We looked for the biaxial strain in the (010) plane at which the volume per atom of Li4BrCl3 (C2/m) comes to 17.735 Å³, give or take 0.060 Å³. All runs were done with PBE in SIESTA. Runs exist for -2.4, -1.2, 0, +1.2 and +2.4 % and for no other settings.

The search begins at 0 %, with a result of 18.056 Å³.
The value so far is too high. Since stretching a crystal usually gives it more volume, the next setting to try is -2.4 %, which gives 17.444 Å³.
The last two points, joined by a straight line, hit the target at about -1.3 %. At -1.2 %, the nearest setting on offer, the result is 17.741 Å³.
That result is within the tolerance, which ends the search.